The question addressed is which biaxial strain in the (100) plane gives Li2TaNbO6 (Amm2) a mean nearest-neighbour distance of 1.905 Å to within 0.001 Å. The answer comes from a series of PET-OMAD-S calculations in UPET. The available settings are 0, +1.5, +3 and +4.5 %, and runs at any other setting are not possible.

A first calculation at +1.5 % yields 1.898 Å.
The value obtained so far is too low. Because stretching a crystal usually moves its atoms apart, the search moves to +4.5 %, which gives 1.909 Å.
A linear estimate based on the last two runs gives about +3.4 %, and the run at the nearest available setting, +3 %, results in 1.903 Å.
Between +3 % and +4.5 %, two neighbouring settings, the result crosses the target of 1.905 Å, although neither run lands within the tolerance. The workflow reports +3 % as the closest, with 1.903 Å, and notes that interpolating linearly between the two results gives about +3.5 %.